In this protocol the mean nearest-neighbour distance of 12 crystals that contain indium is calculated one crystal after the other with PBEsol in VASP until one of them reaches 2.66 Å within 0.03 Å. Already available for every candidate is the mean atomic mass, listed in the following table.

```json
[
  {"candidate": "Ga3In2N5", "structure": "R-3m", "mean atomic mass (u)": 50.88},
  {"candidate": "ZrInN2", "structure": "P4/nmm", "mean atomic mass (u)": 58.51},
  {"candidate": "GaInSbP3", "structure": "P3m1", "mean atomic mass (u)": 66.54},
  {"candidate": "LiIn", "structure": "Fd-3m", "mean atomic mass (u)": 60.88},
  {"candidate": "InNiAg", "structure": "P6_3/mmc", "mean atomic mass (u)": 93.79},
  {"candidate": "In6Sb5P", "structure": "Pm", "mean atomic mass (u)": 110.72},
  {"candidate": "ScAlIn2O6", "structure": "R-3", "mean atomic mass (u)": 39.76},
  {"candidate": "AlIn2B2P5", "structure": "Cm", "mean atomic mass (u)": 43.31},
  {"candidate": "Ga4InP5", "structure": "Cm", "mean atomic mass (u)": 54.86},
  {"candidate": "InSn3", "structure": "Fm-3m", "mean atomic mass (u)": 117.74},
  {"candidate": "In2Au3Sb5", "structure": "R3m", "mean atomic mass (u)": 142.94},
  {"candidate": "ScIn3O6", "structure": "R3", "mean atomic mass (u)": 48.54}
]
```

For crystals that contain indium, earlier results indicate that a higher mean atomic mass mostly comes with a larger mean nearest-neighbour distance, so the next candidate is picked accordingly.

The search starts with Ga4InP5, whose mean nearest-neighbour distance is calculated to be 2.37 Å. This is too low, so the next candidate should have a higher mean atomic mass. We choose InNiAg, whose mean atomic mass is 93.79 u, and obtain 2.65 Å. This crystal thus meets the target within the tolerance, which concludes the search after two runs.